Setting the pressure for a given lattice parameter c of Sr2TiSnO6 (P4/mmm)

Sought is the pressure at which Sr2TiSnO6 (P4/mmm) has a lattice parameter c of 4.003 Å (within 0.003 Å). Calculations with rigid-ion Morse in LAMMPS 22 Jul 2025 are used for this. The runs are restricted to 0, 2, 4 and 8 GPa.

The first run is made at 0 GPa, and 4.018 Å is obtained. Because pressure usually shortens the lattice parameters, a value that is too high indicates on which side the next setting should lie. The setting 4 GPa was taken and yielded 3.986 Å. From a straight line through the last two results, the target is expected near 1.9 GPa. The run is made at 2 GPa and gives 4.001 Å. The target of 4.003 Å is reached within the tolerance. No further settings were tried.